This part concerns GeSnSeS3 (P3m1). Using r2SCAN+D3(BJ) calculations in VASP 6.6.1, I search for the biaxial strain in the (0001) plane at which its density is 4.633 g/cm³, give or take 0.020 g/cm³. Runs are possible only at -4.5, -3, -1.5 and 0 %, so the answer has to come from these settings.

At 0 % I get 4.599 g/cm³. The value so far was too low. Since stretching a crystal usually lowers its density, I moved to -3 %, on the side this points to, and obtained 4.787 g/cm³.

Between -3 % and 0 % the value must pass the target, so I calculated at -1.5 % next and got 4.689 g/cm³. I found no setting that works. The target of 4.633 g/cm³ falls between the results for -1.5 % and 0 %, and there is no available setting between these two. Both results miss the tolerance. The closest is 0 %, at 4.599 g/cm³. Interpolating linearly, I estimate that the target would be reached at about -0.6 %.